# Matching a chosen maximum gap near the Fermi level within tantalum-doped crystals

The search covers 13 tantalum-doped crystals, looking for a maximum gap near the Fermi level of 1.0 eV give or take 0.1 eV. Each candidate is calculated in turn, with PBE in VASP 6.6.1. Each candidate has a known change in volume per atom from earlier calculations. They are as follows.

```
candidate   crystal structure                      defect  change in volume (%)
Ba3SrNb2O9              P-3m1  Ta-doped, cell of 30 atoms                  -0.1
HfSiO4               I4_1/amd  Ta-doped, cell of 36 atoms                  -0.1
Zr2SiGeO8                 I-4  Ta-doped, cell of 24 atoms                  -1.3
NaLiNb2O6                  R3  Ta-doped, cell of 40 atoms                  -0.2
BaSn2PbO6               I-42m  Ta-doped, cell of 30 atoms                   1.6
WO3                    P4/nmm  Ta-doped, cell of 32 atoms                   0.8
ZrSiO4                 I4_1/a  Ta-doped, cell of 24 atoms                  -1.3
NbTl3Se4                I-43m  Ta-doped, cell of 32 atoms                   0.2
Zr3GeO8                 I-42m  Ta-doped, cell of 24 atoms                  -0.5
ScNbO4                 Pmc2_1  Ta-doped, cell of 24 atoms                   0.0
W3MoO12                  Pmm2  Ta-doped, cell of 32 atoms                   0.9
SrCaW2O8                  I-4  Ta-doped, cell of 24 atoms                  -0.2
MgZnW2O8                   P2  Ta-doped, cell of 24 atoms                   0.9
```

Earlier results for tantalum-doped crystals show that those with a larger change in volume per atom mostly have a smaller maximum gap near the Fermi level. This guides the choice here, though the rule is drawn from tantalum-doped crystals only.

First candidate: Ta-doped HfSiO4. It gives 3.9 eV. Since the value is too high, Ta-doped W3MoO12 is chosen for its larger change in volume per atom of 0.9 %. Its result is 0.7 eV. A straight line through the two latest results meets the target at a change in volume per atom of about 0.8 %. Ta-doped WO3 (0.8 %) is the nearest still untried, and it gives 0.9 eV. This is the crystal in question, and the search ends.